### A crystal with a chosen elastic constant C44 among crystals of space group P6_3/mcm

Which of 9 crystals of space group P6_3/mcm has an elastic constant C44 of 126.1 GPa, within 3.0 GPa? We calculate the elastic constant C44 for one candidate at a time, using PET-OMat-S in UPET. Below is the mean nearest-neighbour distance of each candidate. These numbers are from earlier calculations.

| candidate | mean nearest-neighbour distance (Å) |
|---|---|
| W5Ge3 | 2.5858 |
| Ti2Nb3Ge3 | 2.6398 |
| Ta5C6 | 2.2050 |
| Zr3W2Si3 | 2.6816 |
| Zr5Sn3 | 2.9199 |
| Ta5P6 | 2.5110 |
| La5Pb3Br | 3.2937 |
| Mn5Sn3 | 2.6639 |
| Ti2V3Ge3 | 2.5070 |

I used a trend from earlier results for crystals of space group P6_3/mcm. In these, a larger mean nearest-neighbour distance mostly comes with a lower elastic constant C44.

1. First we calculate Ti2Nb3Ge3. It gives 27.3 GPa.
2. The value is too low, so the next crystal needs a smaller mean nearest-neighbour distance. We try Ta5C6 (2.2050 Å) and get 127.3 GPa.

That matches the target of 126.1 GPa within the tolerance. The search ends with this crystal.